Runs with PBEsol in VASP 6.6.1 are used to determine the pressure at which Lu2Ti2O7 (Fd-3m) has a density of 7.74 g/cm³, within 0.01 g/cm³. Results can only be obtained for 0, 2, 4 and 8 GPa.

The first run, at 0 GPa, gives 7.46 g/cm³. At this stage the result is too low. It is known that pressure raises the density, so the search moved to 4 GPa, which gave 7.61 g/cm³. The last two runs, joined by a straight line, reach the target at approximately 7.5 GPa. The next run is therefore at 8 GPa, which gives 7.74 g/cm³. This meets the target within the tolerance, so the search is complete after three runs.